GaTlTeSe (P4mm): vary pressure until the density is 9.3 g/cm³ (tolerance 0.1 g/cm³). Calculated with PBEsol using GPAW. Runs are available only at 0, 4, 6 and 8 GPa.

Start at 0 GPa. Result: 7.9 g/cm³.
6 GPa was chosen next because pressure raises the density and the value so far is too low. It gives 9.1 g/cm³.
Continue further, to 8 GPa: 9.3 g/cm³.
That meets the tolerance. No further runs needed.

For reference, the runs in the order performed:

| pressure (GPa) | density (g/cm³) |
|---|---|
| 0 | 7.9 |
| 6 | 9.1 |
| 8 | 9.3 |